Search among films that contain aluminium for a given electron affinity

Which of the 15 films that contain aluminium has an electron affinity of 2.8 eV, within 0.2 eV, is found by calculating candidates in turn with optB88-vdW in SIESTA. The structures used here are those relaxed with PBEsol. The following table lists the band gap of each candidate, known from earlier calculations.

| candidate | crystal structure | film | band gap (eV) |
|---|---|---|---|
| ScAl2B3N6(11-20) | – | 9 Å, Sc at the surface | 2.406 |
| Sc3Al2N5(110) | I4/mmm | 4.3 Å | 1.311 |
| AlGaO3(10-11) | R-3 | 4.0 Å | 2.644 |
| AlGa3In2N6(10-10) | P31m | 4.9 Å | 0.736 |
| ScAl3O6(0001) | – | 9 Å, Sc at the surface | 2.389 |
| Al3GaO6(0001) | – | 9 Å, Ga at the surface | 4.060 |
| AlIn2Sb2N(11-20) | P3m1 | 8.3 Å | 0.245 |
| AlGa2In2P5(010) | Imm2 | 6.0 Å | 0.276 |
| YAlO3(11-20) | R-3c | 7.9 Å | 4.070 |
| Al2O3(0001) | – | 9 Å, Al at the surface | 5.074 |
| AlInO3(11-20) | R3c | 5.2 Å | 1.669 |
| Al2InB3N6(11-20) | – | 9 Å, In at the surface | 0.795 |
| AlBiO3(11-20) | R3c | 8.0 Å | 2.063 |
| AlBN2(010) | Cm | 6.7 Å | 2.070 |
| AlIn2As3(100) | I-4m2 | 8.4 Å | 1.137 |

In earlier results for films that contain aluminium, the band gap and the electron affinity mostly move in opposite directions: a larger band gap, a smaller electron affinity. This trend guides the search among the candidates. AlGaO3(10-11) is calculated first and gives 3.9 eV. Too high. Next is a crystal with a larger band gap, namely Al3GaO6(0001) (4.060 eV), which gives 2.6 eV. The result is within the tolerance, so this is the crystal that was looked for.